Target: a density of 4.387 g/cm³ for Ga2In2AsP3 (Pm), within 0.007 g/cm³. Setting varied: biaxial strain in the (001) plane. Method: optB88-vdW in SIESTA. Keep in mind that the calculations are available at -0.75, 0, +0.75 and +1.5 % and at no other settings.

Starting at 0 %, we obtain 4.481 g/cm³. At this point the result is too high. It is known that stretching a crystal usually lowers its density. Following that, the next run uses +1.5 %, and the value there is 4.383 g/cm³. This is acceptably close to the target of 4.387 g/cm³, so the search is complete.